Reaching a wanted strain normal to the plane in SiSe2 (Ibam): a scan of the biaxial strain in the (100) plane

At which biaxial strain in the (100) plane does the strain normal to the plane of SiSe2 (Ibam) come to −0.6 %, within 0.1 %? This is answered with calculations using LDA in CP2K 2026.2. The choice is limited to -1.5, -0.75, +0.75 and +1.5 %, because runs were possible only at these settings.

The first run, at +1.5 %, gives −0.9 %. Up to this point the value was too low. It is known that a crystal that is stretched in a plane usually gets thinner across it, so the search moved to +0.75 % and obtained −0.4 %. Both +0.75 % and +1.5 % miss the target of −0.6 %, one from above and one from below, and no setting lies between them. The closer one is +0.75 %, which gave −0.4 %. Drawing a straight line between the two results gives about +1.05 % for the target.